### Dependence of the lattice parameter a of Cd5TeSeS3 (Imm2) on pressure

At which pressure does the lattice parameter a of Cd5TeSeS3 (Imm2) come to 4.25 Å, within 0.01 Å? The question is addressed by calculations with PET-MAD-S 1.6, carried out in UPET 0.3.1. Runs can be carried out at 0, 2, 4, 6 and 8 GPa, and at no other settings.

The search begins at 8 GPa, where the result is 4.17 Å. Given that pressure usually shortens the lattice parameters, and that the present value is too low, the setting 4 GPa follows. Its result is 4.21 Å. From a straight line through the latest two points, the target is expected at about 0.0 GPa. The next run therefore uses 0 GPa, the closest available setting, and yields 4.29 Å. Drawing a straight line through the two most recent results puts the target near 2.0 GPa. The closest setting that can be used, 2 GPa, yields 4.25 Å. This lies within the tolerance, and the search ends.